## Finding the biaxial strain in the (0001) plane at which WMo3Te6Se2 (P3m1) reaches a wanted band gap

This search targets a band gap of 0.611 eV (within 0.030 eV) for WMo3Te6Se2 (P3m1), varying the biaxial strain in the (0001) plane. All runs use rev-vdW-DF2 in Quantum ESPRESSO 7.5. Runs can be performed at 0, +1.5, +3 and +4.5 %, but not at any intermediate setting.

We start at +4.5 %, which gives 0.000 eV.

Our first choice was an extreme setting, and its result was too low. All remaining candidates therefore lie on one side, and +1.5 % comes next, with a result of 0.391 eV.

By a linear estimate the target lies near −0.2 %. The nearest setting we can use is 0 %, which gives 0.600 eV.

That result meets the target of 0.611 eV within the tolerance, and we stop after three runs.

Here is the full list of runs, in the same order as they were made.

| strain (%) | band gap (eV) |
|---|---|
| 4.5 | 0.000 |
| 1.5 | 0.391 |
| 0 | 0.600 |